Here the target is a work function of 5.50 eV, within 0.05 eV. There are 11 sheets that contain carbon to choose from. We work through them one at a time with PBEsol in GPAW.

The table shows the mean nearest-neighbour distance for every candidate, taken from earlier calculations.

| candidate | mean nearest-neighbour distance (Å) |
|---|---|
| TaNbCS2 | 2.3184 |
| La2C2IBr | 2.3142 |
| YCI | 2.2384 |
| AsPTeC2 | 1.9868 |
| YCBr | 2.1658 |
| Ta2CS2 | 2.3201 |
| AgC12 | 1.5634 |
| P2TeC2 | 1.9826 |
| AuC12 | 1.5661 |
| CdC12 | 1.6114 |
| WSeC | 2.0139 |

In sheets that contain carbon, mean nearest-neighbour distance and work function mostly move together. Those with a larger mean nearest-neighbour distance tend to have a larger work function. We choose with this in mind.

First up is P2TeC2, with a result of 5.18 eV. Too low. The next candidate should have a larger mean nearest-neighbour distance. We take YCBr (2.1658 Å), which gives 4.57 eV. So YCBr moved us away from the target. The rule of thumb fails here, and the mean nearest-neighbour distance is not the whole story. The search goes on. A larger mean nearest-neighbour distance should bring the value up. So we try Ta2CS2, at 2.3201 Å. The result is 5.51 eV. That matches 5.50 eV. The search ends after three runs.